Which of the crystals that contain zinc has the wanted Grüneisen parameter

Which of 11 crystals that contain zinc has a Grüneisen parameter of 0.836, within 0.060? Candidates are calculated one at a time with PBEsol in VASP 6.6.1.

From earlier runs, the shear modulus of each candidate is as follows.

```
candidate          shear modulus (GPa)
ZnCdTe2 (P-4m2)                   18.1
Zn3AlRh4 (Im-3m)                  95.0
VZn3 (Cu3Au type)                 75.0
MgZnS2 (P-4m2)                    24.1
MgZn2S3 (P3m1)                    26.7
Sr3CaZn2N4 (Amm2)                 38.7
ZnGaInSe4 (I-4)                   21.8
HgZnTe2 (R3m)                     17.6
MgZn2Se2S (I-4m2)                 23.1
ZnPt6Sn (Fm-3m)                   79.4
Zn4Se3S (P-4m2)                   29.8
```

Within crystals that contain zinc, earlier results mostly pair a higher shear modulus with a larger Grüneisen parameter. The selection follows this. For MgZn2S3, the first candidate, the calculated Grüneisen parameter is 0.654. Below target, so the next pick is Zn4Se3S, whose shear modulus, 29.8 GPa, is higher. Result: 0.804. Found it. This crystal meets the tolerance after two runs.